### Target effective electron mass search in crystals of space group P2_1/m

Which of 11 crystals of space group P2_1/m has an effective electron mass of 1.937 mₑ, within 0.030 mₑ? The effective electron mass is calculated with PBEsol in VASP 6.6.1, one candidate at a time.

The band gap of each candidate is known from earlier calculations, as listed below.

```
candidate    band gap (eV)
CdPb3Te2Se2           0.36
CsAsH2O4              3.92
RbGeCl3               3.53
Rb2AgPO4              2.15
Y2Si2O7               5.19
KClO3                 5.43
GaBiS3                1.21
Rb2AgSbO4             1.04
HfSn2N4               0.85
Cs2HfS3               1.45
Rb2AgAsO4             1.41
```

The choice is guided by earlier results for crystals of space group P2_1/m: where the band gap is larger, the effective electron mass is mostly larger too.

With Cs2HfS3 as the starting point, the result is 0.710 mₑ. Below target, so the search moves to a larger band gap: KClO3 at 5.43 eV gives 1.938 mₑ. The search ends here, after two runs: this crystal meets the target, 1.937 mₑ.